Here the task is to tune the biaxial strain in its plane until the film height of Nb2PdTe6 (single layer) is 4.362 Å, within 0.006 Å. The runs are done with rev-vdW-DF2 in CP2K. The available runs cover -1.5, -0.75, 0, +0.75 and +1.5 %, and no other settings.

At +1.5 %, the first calculation gives 4.275 Å.
With 0 %, the next run gives 4.333 Å. This is the only direction left, because the first run used the last setting at one end of the range and its value was too low.
The linear estimate from the last two runs is about -0.75 %. Of the available settings, -0.75 % is nearest. It gives 4.362 Å.
The result is within the tolerance, and the search is finished after three runs.